**Which of the crystals of space group P4/mmm has the wanted shear modulus**

Which of 13 crystals of space group P4/mmm has a shear modulus of 140.3 GPa, within 4.0 GPa? To find out, the shear modulus is calculated with PBEsol in VASP for one candidate at a time.

Earlier calculations provide the volume per atom of every candidate. These values are collected in the following table.

| candidate | volume per atom (Å³) |
|---|---|
| InCuPt2 | 15.18 |
| MgHgTe2 | 26.66 |
| CaYPS | 22.16 |
| Rb2Sn2O5 | 16.22 |
| K3I2Br | 35.47 |
| Mg6SbPN2 | 15.32 |
| NiCu2Hg | 13.20 |
| Mg4GeSn | 23.43 |
| Co2NiPt | 11.70 |
| LiScPd2 | 15.13 |
| Sc3InN4 | 11.57 |
| CaMg2BiN | 18.92 |
| NaLiCl2 | 19.40 |

For crystals of space group P4/mmm, earlier results indicate that the shear modulus is mostly lower where the volume per atom is larger. The choice of candidates follows this trend.

Starting with Mg4GeSn, we obtain a shear modulus of 33.3 GPa.

This is too low, so the next candidate should have a smaller volume per atom. We take Sc3InN4, with a volume per atom of 11.57 Å³, and obtain 139.0 GPa.

This is close enough to the target of 140.3 GPa, so this is the crystal we set out to find.